## Screening crystals that contain mercury for a wanted formation energy

Goal: find, among 14 crystals that contain mercury, a crystal whose formation energy is -0.61 eV/atom give or take 0.04 eV/atom. Method: PET-OMAD-S, code: UPET 0.3.1, one crystal per run. The table below lists the mean atomic mass of each candidate, which is already known.

| candidate | structure | mean atomic mass (u) |
|---|---|---|
| CdHgTeSe | R3m | 130 |
| Mg2HgS3 | P3m1 | 58 |
| Zn2HgTe2Se | I-4m2 | 111 |
| CdHgS2 | P4/mmm | 94 |
| RbHgBr3 | cubic perovskite | 105 |
| Ga2HgS4 | I-4 | 67 |
| ZnHgTeSe | R3m | 118 |
| Mg7HgTe2Se6 | Amm2 | 69 |
| Hg4Te2SeS | R3m | 146 |
| CdCu4HgSn2Te8 | Amm2 | 114 |
| HgS | P3_121 | 116 |
| MgHgTeSe | R3m | 108 |
| Ga2HgTe4 | I-42m | 121 |
| Hg5Te4Se | I4/mmm | 159 |

To pick candidates we lean on earlier results for crystals that contain mercury: those with a higher mean atomic mass mostly have a higher formation energy. We begin with CdHgTeSe and obtain -0.31 eV/atom. Above target, so we go to RbHgBr3, whose mean atomic mass is lower at 105 u. Result: -1.08 eV/atom. From the two latest results, a straight line gives a mean atomic mass of roughly 120 u. Among those left, Ga2HgTe4 is nearest with 121 u, and its result is -0.25 eV/atom. Fitting a straight line to the last two results gives an estimated mean atomic mass of 114 u. CdCu4HgSn2Te8, at 114 u, is the best match left. It yields -0.13 eV/atom. The result for CdCu4HgSn2Te8 moved away from the target, against the rule of thumb, so the mean atomic mass is not all that counts. We carry on with the search. To bring the value down we choose a lower mean atomic mass: MgHgTeSe has 108 u and gives -0.60 eV/atom. That is within the tolerance, so this is the crystal we were looking for.